The strain along [001] under uniaxial stress at which AlIn5P6 (P-4m2) reaches a set band gap

Runs with HSE06@PBE in GPAW 26.7.0 are used to find the strain along [001] under uniaxial stress at which AlIn5P6 (P-4m2) reaches a band gap of 1.482 eV. A deviation of up to 0.009 eV is accepted. These calculations start from structures relaxed with PBE. Calculations are available only at -2.4, -1.2, 0, +1.2 and +2.4 %.

At +1.2 %, the first run gives 1.375 eV. The value so far is below the target. The direction of change is not yet known. A second run at 0 % gives 1.429 eV. The straight line through the last two points gives -1.2 %. The nearest possible setting is -1.2 %. There the value is 1.478 eV. This value is close enough to the target. The search is complete.